**Candidates among crystals of space group C2/m for a required formation energy**

Among 15 crystals of space group C2/m, a crystal with a formation energy of -2.00 eV/atom (tolerance 0.10 eV/atom) is sought. Candidates are calculated one after the other with LAK using VASP 6.6.1. Values of the volume per atom are available for all candidates from earlier calculations. They are set out in the following table.

```
candidate	volume per atom (Å³)
TiNbRe2	16.1
Mg2Bi2O7	15.0
Ca2BiSbO6	14.2
WPb2O5	18.1
Pb2SO5	15.9
Ti2SiGeO8	9.7
Li5TaSe5	22.1
Li5TaO5	9.9
W2SiGeO8	10.0
TaNbRe2	16.7
NbAs2	18.8
Mg6TeSe5	21.8
Sc2Sn2O7	14.7
ZnPb2O3	20.7
Sc2Ge2O7	12.8
```

In earlier results for crystals of space group C2/m, the volume per atom and the formation energy mostly rise together: a larger volume per atom is accompanied by a higher formation energy. The choice of candidates follows this trend. The search is begun with ZnPb2O3, for which -1.39 eV/atom is obtained. As the value lies above the target, WPb2O5 is selected, having a smaller volume per atom of 18.1 Å³. It gives -2.06 eV/atom. The target, -2.00 eV/atom, is met by this crystal, which is therefore the one sought.